The question was which of 13 crystals of space group Cmmm that contain oxygen has a volume per atom of 39.84 Å³, within 0.80 Å³. The volume per atom was calculated with PBE in the unnamed plane-wave code, for one candidate at a time.

The mean atomic mass is already known for every candidate and is listed below:

| candidate | mean atomic mass (u) |
|---|---|
| MgCd3O4 | 53 |
| Al4O | 25 |
| La3Si2O | 81 |
| Hf5PbO2 | 141 |
| HfSiO4 | 45 |
| Sr5AlO2 | 62 |
| Sr2SnO3 | 57 |
| SnO | 67 |
| HfTi3O8 | 38 |
| AlCd2O | 67 |
| NaTaO | 73 |
| Zn3CdO | 65 |
| Si3GeO8 | 24 |

Among crystals of space group Cmmm that contain oxygen, earlier results indicate that the volume per atom is mostly larger where the mean atomic mass is higher. This served as a guide in the search. The first candidate taken was SnO, and its volume per atom came out as 20.42 Å³. Too low, so the search moved to a higher mean atomic mass, choosing La3Si2O at 81 u. It gave 39.59 Å³. With this value the target of 39.84 Å³ is reached within the tolerance, and this crystal was taken as the answer after two runs.